Search for PtP2 (Pa-3): at what biaxial strain in the (001) plane is the mean nearest-neighbour distance equal to 2.2649 Å, within 0.0020 Å? Each run is a PBEsol calculation in VASP. Runs are available only at -1.5, 0, +1.5 and +3 %.

The first run is at 0 %. It gives 2.2536 Å.
So far the value is too low. The search moves to +1.5 % because stretching a crystal usually moves its atoms apart. Result: 2.2647 Å.
That is close enough to 2.2649 Å. Search done after two runs.